La2Se2S (P-6m2): mean nearest-neighbour distance against biaxial strain in the (10-10) plane

Which biaxial strain in the (10-10) plane gives La2Se2S (P-6m2) a mean nearest-neighbour distance of 2.9449 Å, to within 0.0030 Å? Calculations with PBE in GPAW are used to find out. Consider only -2.4, -1.2, 0, +1.2 and +2.4 %, since runs at any other setting are not possible here.

Start with 0 %. The result is 2.9236 Å. The value so far is too low. Since stretching a crystal usually moves its atoms apart, the next setting is +2.4 %. It gives 2.9450 Å. The value is accepted. In total, two runs were made.